**Finding the biaxial strain in the (001) plane at which Y2Tl2S3O (Pm) reaches a given in-plane stress**

The target is an in-plane stress of −1.15 GPa for Y2Tl2S3O (Pm), within 0.20 GPa, and the setting to find is the biaxial strain in the (001) plane. The runs used PBEsol in VASP. The available settings for runs are -2, -1, +1 and +2 %, and no others.

Run one, at +1 %: 1.07 GPa. The value so far is too high. Since more stretching needs more tensile stress, the next run was −1 %, which gave −1.15 GPa. This lies within the tolerance of the target, which ends the search.